**Locating a target Debye temperature within crystals that contain cadmium**

Among 11 crystals that contain cadmium, a crystal with a Debye temperature of 279 K (tolerance 8 K) is sought. Each candidate is calculated separately with PET-MAD-S 1.6 in UPET.

The candidates and their volume per atom, as obtained in earlier calculations:

```
candidate,structure,volume per atom (Å³)
Zn3CdTe3S,Pmm2,27.467
Cd8Se5S3,C2/m,21.874
Zn2CdHgS4,Cm,22.520
Be4CdSe4S,Imm2,18.592
Cd2Hg3Te4Se,C2,34.114
CdPdP4,Pc,18.295
ZnCdSe2,P3m1,25.701
HfCdMoO6,P312,12.730
ZnCdSeS,Pmm2,23.916
VCdAsO6,P-1,11.972
Cs2Cd2Br3Cl3,R-3m,31.405
```

Selection rule, valid for crystals that contain cadmium: a larger volume per atom mostly indicates a lower Debye temperature, according to earlier results.

For VCdAsO6, the first crystal calculated, the Debye temperature comes out as 425 K. Since the value exceeds the target, the search moves to a larger volume per atom. ZnCdSeS, at 23.916 Å³, gives 246 K. Linear estimate: target at volume per atom ≈ 21.714 Å³. Nearest remaining candidate: Cd8Se5S3, volume per atom 21.874 Å³. Result: 263 K. Assuming a linear relation between the last two points gives 19.952 Å³. The remaining candidate closest to this in volume per atom is Be4CdSe4S (18.592 Å³). Its value is 389 K. The search ends here without a candidate. According to the rule that guided it and the values computed so far, the wanted crystal would have a volume per atom from 18.592 Å³ to 21.874 Å³, and none of the candidates not yet computed lies in that interval. Of the crystals computed, Cd8Se5S3 came closest, at 263 K.